Which of 9 films with (010) faces that contain nickel has a work function of 3.535 eV, within 0.020 eV? We answer this by calculating one candidate at a time with PBEsol in GPAW. We begin from values obtained in earlier calculations. The mean nearest-neighbour distance of each candidate is shown below.

<table>
<tr><th>candidate</th><th>crystal structure</th><th>film</th><th>mean nearest-neighbour distance (Å)</th></tr>
<tr><td>HfNiSiGe(010)</td><td>P2_1/m</td><td>3.7 Å</td><td>2.38</td></tr>
<tr><td>NiPtSiGe(010)</td><td>P2_1/m</td><td>7.0 Å</td><td>2.30</td></tr>
<tr><td>Ni2Ge(010)</td><td>Pnma</td><td>3.8 Å</td><td>2.39</td></tr>
<tr><td>FeNiF4(010)</td><td>Cmmm</td><td>6.7 Å</td><td>2.01</td></tr>
<tr><td>YNi(010)</td><td>Pnma</td><td>6.1 Å</td><td>2.58</td></tr>
<tr><td>NiPdGe2(010)</td><td>P2_1/m</td><td>5.3 Å</td><td>2.34</td></tr>
<tr><td>NiSi(010)</td><td>Pmmn</td><td>8.2 Å</td><td>2.31</td></tr>
<tr><td>Al5CoNi(010)</td><td>Cm</td><td>5.6 Å</td><td>2.37</td></tr>
<tr><td>NiPdSiGe(010)</td><td>P2_1/m</td><td>3.4 Å</td><td>2.23</td></tr>
</table>

To guide the choice, we rely on a trend seen in earlier results for films with (010) faces that contain nickel: where the mean nearest-neighbour distance is larger, the work function is mostly smaller.

For NiPdSiGe(010), the first candidate, the work function is 4.645 eV. Too high. The next candidate should have a larger mean nearest-neighbour distance, so we take YNi(010), whose mean nearest-neighbour distance is 2.58 Å. Result: 3.545 eV. This value matches the target of 3.535 eV, so the crystal is the one sought, and we stop here.